Problem: find the share of S replaced by Se at which the lattice parameter c of Cd2TeS (P3m1) reaches 7.227 Å within 0.007 Å. The lattice parameter c is calculated with PBEsol in Quantum ESPRESSO 7.5. Calculations are available only at the following settings: 0, 25, 50, 75 and 100 %.

At 0 % the calculation yields 7.160 Å.

An extreme setting was used first and gave a value below the target. The search is thus confined to the settings on the opposite side, of which 50 % is taken next. It yields 7.214 Å.

Right direction, insufficient step. Next run at 100 %: 7.283 Å.

The results at 50 % and 100 % lie on either side of the target. A run at 75 %, between them, gives 7.247 Å.

None of the available settings gives a result within the tolerance of the target value. The results for 50 % and 75 %, which are neighbours, enclose 7.227 Å. The closer one belongs to 50 % and amounts to 7.214 Å. Linear interpolation places the target at about 60 %.

All runs described above are listed below in the order in which they were made.

| share replaced (%) | c (Å) |
|---|---|
| 0 | 7.160 |
| 50 | 7.214 |
| 100 | 7.283 |
| 75 | 7.247 |